## Progress on finding the biaxial strain in the (0001) plane that gives Hf4SeS7 (P3m1) the wanted mean nearest-neighbour distance

Our aim was to locate the biaxial strain in the (0001) plane at which Hf4SeS7 (P3m1) has a mean nearest-neighbour distance of 2.535 Å, allowing a deviation of 0.001 Å, and we did this through a series of PBE+D3(BJ) calculations in the unnamed code. The calculations could only be carried out at -2.25, -1.5, -0.75 and 0 %, so the answer has to be read from these settings.

We began at -2.25 % and obtained 2.530 Å. Since stretching a crystal usually moves its atoms apart, and the value found so far was too low, the search shifted to -0.75 %, where the result was 2.542 Å.

A linear estimate from the latest two points places the target at roughly -1.62 %, and the run at the nearest setting, -1.5 %, returned 2.536 Å. Since this is within the tolerance, the search was complete.